Among crystals that contain iron: finding a crystal with a given net spin moment per atom outside the frozen 4f shells

The task was to find a crystal with a net spin moment per atom outside the frozen 4f shells of 0.39 μB, within 0.04 μB, among 10 crystals that contain iron. Calculations used PBE in VASP, one crystal after another.

The table shows the volume per atom of the candidates, as found in earlier calculations.

```
candidate,volume per atom (Å³)
PrFe2Co2Ge2 (Pnnm),15.3
Er3FeGe3 (Cmcm),20.4
Pr2Ga8Fe (P4/mmm),19.7
TbAl8Fe4 (I4/mmm),14.6
Tm3Zn2Fe2 (Pnma),19.6
Tm3FeSi3 (C2/m),18.9
HoMn4Al6Fe2 (Immm),14.3
Nd6In16Fe6Ru (I4/mmm),22.4
NaNd4Fe10As10 (I4/m),16.6
PrFe5Sn (Pnma),15.9
```

The choice followed earlier results for crystals that contain iron. In these, the net spin moment per atom outside the frozen 4f shells was mostly smaller where the volume per atom was larger. First came Er3FeGe3. Its net spin moment per atom outside the frozen 4f shells was 0.20 μB. The value fell short, so we moved to a smaller volume per atom. Pr2Ga8Fe, at 19.7 Å³, gave 0.00 μB. The result for Pr2Ga8Fe moved away from the target. This went against the rule of thumb. So volume per atom was not all that counted. The search went on. To raise the result, the next crystal has a smaller volume per atom: NaNd4Fe10As10, 16.6 Å³, giving 0.00 μB. The result was below the target. We chose TbAl8Fe4, whose volume per atom was smaller at 14.6 Å³. It gave 0.41 μB. The crystal matched the target. We stopped here.